### Crystals that contain tellurium screened by elastic constant C13

The question was which of 10 crystals that contain tellurium had an elastic constant C13 of 20 GPa, within 1 GPa. It was answered by vdW-DF-C09 calculations in SIESTA, one candidate after another. Values of the mean nearest-neighbour distance were available from earlier calculations for all candidates. They are collected in the table below.

| candidate | structure | mean nearest-neighbour distance (Å) |
|---|---|---|
| Zn2TeSe | P3m1 | 2.495 |
| NbTe2 | P6_3/mmc | 2.811 |
| BaCd2TeC | P3m1 | 2.599 |
| Al2TeSe | R3m | 2.572 |
| PtTe2 | CdI2 type | 2.721 |
| GaSbTe2Se | R3m | 2.864 |
| In2Te5 | I4/m | 2.887 |
| ZrSnTe4 | P-3m1 | 2.936 |
| Ge3Te2Se | P3m1 | 2.822 |
| In3AgSb2Te2 | P-4m2 | 2.809 |

Earlier results for crystals that contain tellurium showed that those with a larger mean nearest-neighbour distance mostly had a lower elastic constant C13. This guided the choice of candidates. The search began with Zn2TeSe, whose elastic constant C13 came out as 43 GPa. Since the value was too high, PtTe2 was calculated next, as its mean nearest-neighbour distance of 2.721 Å was larger. The result was 44 GPa. The result for PtTe2 moved away from the target, against the rule of thumb, so the mean nearest-neighbour distance was not all that mattered. The search continued. To bring the value down, a larger mean nearest-neighbour distance was needed. ZrSnTe4, with a mean nearest-neighbour distance of 2.936 Å, came next and gave 18 GPa. The straight line through the two latest results met the target at a mean nearest-neighbour distance of about 2.919 Å, and In2Te5, at 2.887 Å, was the nearest candidate left. It gave 11 GPa. For In2Te5, the value moved the wrong way despite the rule of thumb, which showed that the mean nearest-neighbour distance was not the only factor. The search was continued. Being too low, this pointed to a crystal with a smaller mean nearest-neighbour distance. The choice was NbTe2, with 2.811 Å, and it gave 20 GPa. This crystal met the target of 20 GPa and was therefore the one sought.